**Adjusting pressure to obtain a given lattice parameter c for Ge2SeS (R-3m)**

Using SIESTA with PBE, I determine at which pressure the lattice parameter c of Ge2SeS (R-3m) is 18.814 Å, to within 0.030 Å. I can run the calculations only at the following settings: 0, 2, 4 and 6 GPa.

The first run, at 0 GPa, gives 19.398 Å. The last run left the value too high. Given that pressure usually shortens the lattice parameters, the next setting should be 4 GPa. With it I get 18.997 Å.

Drawing a straight line through the last two runs puts the target at roughly 5.8 GPa. I take 6 GPa, the nearest available, and get 18.819 Å. That meets the target of 18.814 Å within the tolerance, and the search ends after three runs.